**Locating the pressure at which GePb3C2 (P3m1) reaches a set volume per atom**

For GePb3C2 (P3m1), which pressure brings the volume per atom to 21.28 Å³, within 0.05 Å³? Each trial is a PBEsol calculation in the unnamed plane-wave code. The available settings are 0, 1, 2 and 3 GPa. There are no runs at any other setting.

We start at 0 GPa. That gives 21.96 Å³.

Current value: too high. The physics says that pressure lowers the volume per atom, so the next setting is 1 GPa, and it yields 21.61 Å³.

On a straight line through the last two results, the target sits at about 1.9 GPa. At 2 GPa, the nearest setting, we get 21.30 Å³.

This lies within the tolerance of the target, and the search is done.

The table below repeats each run from the text above, in chronological order.

\begin{tabular}{lr}
\hline
pressure (GPa) & volume per atom (Å³) \\
\hline
0 & 21.96 \\
1 & 21.61 \\
2 & 21.30 \\
\hline
\end{tabular}